## The minimum direct gap of crystals that contain gallium: finding a match to a target

The target is a minimum direct gap of 1.4 eV, within 0.1 eV, among 9 crystals that contain gallium. Each candidate is calculated separately with PBEsol in Elk 10.4.9. Before these calculations, all structures had been relaxed with LDA.

Known values of mean atomic mass for the candidates:

```
candidate	structure	mean atomic mass (u)
YScGaN3	P3m1	40.9
GaP	zinc blende	50.3
AlGaSbP	P3m1	62.4
GaP	wurtzite	50.3
ScGaN2	R-3m	35.7
GaN	wurtzite	41.9
GaP	R-3m	50.3
GaAlAs2	P-4m2	61.6
GaAlSb2	P3m1	85.1
```

In earlier results for crystals that contain gallium, mean atomic mass and minimum direct gap mostly move in opposite directions, a higher mean atomic mass coming with lower values of minimum direct gap. The next candidate is chosen accordingly.

First comes YScGaN3, which gives 1.7 eV. This is more than the target, which points toward a higher mean atomic mass. GaP (wurtzite), with 50.3 u, gives 1.4 eV. Being close enough to 1.4 eV, this crystal ends the search.